Question: which of 12 crystals that contain gallium has a formation energy of −2.60 eV/atom, within 0.10 eV/atom? The formation energy is calculated with r2SCAN in the unnamed code, one candidate at a time.

From earlier calculations, the volume per atom is known for every candidate. It is listed below.

```
candidate           volume per atom (Å³)
YSc2Ga2N5 (R-3m)                   11.19
AlGaS3 (R-3)                       17.71
GaAgSn (R3m)                       21.25
Al3Ga2InP6 (Cm)                    21.26
Ba3Ga2O6 (I4/mmm)                  15.45
GaIn2As3 (I-4m2)                   26.51
ScGaO3 (I4/mcm)                    11.85
GaIn6P7 (R3m)                      24.98
AlGa2InAs4 (R3m)                   24.19
GaAlAs2 (P4/mmm)                   18.58
BaAlGaO4 (P6_3)                    15.40
GaInTe3 (P6_3/mmc)                 32.28
```

Earlier data on crystals that contain gallium help here. Those with a larger volume per atom tend to have a higher formation energy. So the volume per atom points to the next candidate.

The first candidate is BaAlGaO4. Its formation energy comes out at −2.87 eV/atom. The value falls short. The choice moves to a larger volume per atom: AlGaS3, at 17.71 Å³. It gives −0.94 eV/atom. By a linear estimate the target lies at a volume per atom near 15.72 Å³. Among those left, Ba3Ga2O6 is closest (15.45 Å³). Its result: −2.54 eV/atom. This crystal matches the target −2.60 eV/atom. The search stops after three runs.